**Target mean nearest-neighbour distance of Lu2Ge2O5 (P-3m1) and the pressure that yields it**

This section determines the pressure that gives Lu2Ge2O5 (P-3m1) a mean nearest-neighbour distance of 2.237 Å, within 0.001 Å, from PET-MAD-S 1.6 calculations in UPET 0.3.1. The available settings are limited to 0, 1.5, 3, 4.5 and 6 GPa.

At 0 GPa, the first calculation yields 2.263 Å. We know that pressure usually brings the atoms closer together. As the present value is too high, the search continues with 1.5 GPa and obtains 2.255 Å.

From a straight line through the two most recent runs, the target lies at roughly 4.9 GPa. At 4.5 GPa, the closest available setting, we find 2.242 Å. The last two runs define a straight line that meets the target at about 5.7 GPa. We therefore calculate at 6 GPa, the nearest option, which gives 2.236 Å. The search therefore ends after four runs, since the result falls within the tolerance.